## Searching among crystals of three elements for a chosen elastic constant C11

This search runs through 11 crystals of three elements, one calculation at a time, until one has an elastic constant C11 of 49 GPa, within 9 GPa. All calculations use CHGNet 0.3.0 in the chgnet package. Earlier calculations already provide the mean nearest-neighbour distance of each candidate, as listed below.

| candidate | mean nearest-neighbour distance (Å) |
|---|---|
| SrNbO3 (cubic perovskite) | 2.213 |
| SrIn2As2 (P6_3/mmc) | 2.862 |
| TiTaO4 (I-4m2) | 1.996 |
| HfRh3B (Pm-3m) | 2.235 |
| VInO3 (R3c) | 2.058 |
| MgFe2O4 (spinel) | 2.014 |
| ScInO3 (R3c) | 2.098 |
| MgBe2P2 (P-3m1) | 2.302 |
| BaMoO3 (cubic perovskite) | 2.250 |
| MnCuSb (half-Heusler) | 2.628 |
| GaAlSb2 (P-4m2) | 2.683 |

Among crystals of three elements, a larger mean nearest-neighbour distance has mostly gone together with a lower elastic constant C11 in earlier results, and the search makes use of this.

The calculation for VInO3, the first candidate, gives 137 GPa.

Too high, so we move to a larger mean nearest-neighbour distance. The choice is MgBe2P2, whose mean nearest-neighbour distance is 2.302 Å, and its result is 63 GPa.

The result is above the target. Turning to a crystal with a larger mean nearest-neighbour distance, we pick MnCuSb (2.628 Å) and get 109 GPa.

With MnCuSb, the value went the wrong way despite the rule of thumb. Clearly the mean nearest-neighbour distance is not the only factor, and the search continues. To bring the value down toward the target, we take SrIn2As2, with a larger mean nearest-neighbour distance of 2.862 Å. Its result is 29 GPa.

To bring the value up toward the target, we take GaAlSb2, with a smaller mean nearest-neighbour distance of 2.683 Å. Its result is 50 GPa.

The value now falls within the accepted range around the target, so this is the crystal the search was after.